This search went through 8 crystals with the cubic perovskite structure to find one with a degree of spin polarisation near the Fermi level of 100.8 %, within 3.0 %, with the degree of spin polarisation near the Fermi level obtained for each candidate in turn from PBE calculations in CP2K. All structures used here had first been relaxed with PBEsol. The mean atomic mass of each candidate was already known and is listed below.

| candidate | mean atomic mass (u) |
|---|---|
| InFeO3 | 43.73 |
| SrFeO3 | 38.29 |
| YFeO3 | 38.55 |
| YVO3 | 37.57 |
| LaMnO3 | 48.37 |
| BaRuO3 | 57.28 |
| KCoF3 | 31.01 |
| KCrF3 | 29.62 |

Earlier results for crystals with the cubic perovskite structure showed that those with a higher mean atomic mass mostly had a lower degree of spin polarisation near the Fermi level, and this guided the choice of candidates.

The calculation for the first candidate, LaMnO3, gave 21.2 %. That was too low, so a crystal with a lower mean atomic mass came next: KCrF3, whose mean atomic mass was 29.62 u. It gave 100.0 %. With this result close enough to 100.8 %, the search among the crystals was complete.